The question in this section is which of 9 crystals that contain molybdenum has an effective hole mass of 0.805 mₑ, to within 0.007 mₑ. The effective hole mass was calculated one candidate at a time with r2SCAN+D3(BJ) in GPAW. Values of the minimum direct gap from earlier calculations are available for all the candidates and are listed in the table.

```json
[
  {"candidate": "Mo4Se7S (Pm)", "minimum direct gap (eV)": 1.3},
  {"candidate": "MoSeS (P6_3mc)", "minimum direct gap (eV)": 1.6},
  {"candidate": "Mo4Te2SeS5 (Cm)", "minimum direct gap (eV)": 1.1},
  {"candidate": "WMo3S8 (Cm)", "minimum direct gap (eV)": 1.6},
  {"candidate": "Mo2SeS3 (P2_1/m)", "minimum direct gap (eV)": 1.5},
  {"candidate": "W2MoSe3S3 (Cm)", "minimum direct gap (eV)": 1.6},
  {"candidate": "W3MoTe2S6 (Pm)", "minimum direct gap (eV)": 1.5},
  {"candidate": "W3MoS8 (R3m)", "minimum direct gap (eV)": 1.9},
  {"candidate": "WMoSe3S (P2_1/m)", "minimum direct gap (eV)": 1.5}
]
```

The choice of candidates was guided by earlier results for crystals that contain molybdenum, in which a larger minimum direct gap is mostly accompanied by a smaller effective hole mass. The search started with Mo4Se7S, giving an effective hole mass of 0.901 mₑ. The value is above the target, so the next candidate has a larger minimum direct gap. This is Mo2SeS3 (1.5 eV), which gives 0.807 mₑ. This is close enough to 0.805 mₑ to meet the tolerance, so this crystal is the one that was wanted.